The question here is at which biaxial strain in the (001) plane the volume per atom of La2YAl3O9 (Cmmm) reaches 11.06 Å³, within 0.02 Å³, and we answer it with PBE calculations in VASP. Runs are only possible at the following settings: 0, +1, +2 and +3 %.

Starting from 0 %, the result is 10.79 Å³. Our current value is too low. Physics points the way here: stretching a crystal usually gives it more volume. Following that, we moved to +1 % and obtained 10.93 Å³. A linear estimate based on the last two runs suggests about +1.9 %, so the next run is at +2 %, which comes out at 11.07 Å³. This meets the tolerance, and the search is finished.